# Thickness of a film with (10-10) faces as a control on the electron affinity of MgTe (wurtzite)

The aim here is to find the thickness of a film with (10-10) faces at which MgTe (wurtzite) attains an electron affinity of 3.41 eV, to within 0.01 eV. The electron affinity is computed with PBEsol in GPAW. Calculations are available only at the following settings: 4, 7.9, 11.9 and 15.8 Å.

Starting at 4 Å, the result is 2.97 eV.

With the extreme setting already giving too low a value, the search can only proceed in one direction. The next run therefore uses 7.9 Å, and the value it gives is 3.42 eV. With the result now inside the tolerance, the search ends. It required two runs in all.